# Finding the biaxial strain in the (0001) plane that gives Si4Sn (R3m) a wanted volume per atom

Question: what biaxial strain in the (0001) plane gives Si4Sn (R3m) a volume per atom of 23.4 Å³, within 0.1 Å³? Runs at several settings with r2SCAN in the unnamed code answer it. The available settings are -0.75, 0, +0.75 and +1.5 %. Runs at other values are not possible.

Run 1 is at 0 %. It gives 22.8 Å³. The value so far is too low. Since stretching a crystal usually gives it more volume, the next setting should lie on the side that corrects this, so the next run uses +1.5 %. It gives 23.4 Å³. This meets the target: at +1.5 % the value is 23.4 Å³. The search took two runs.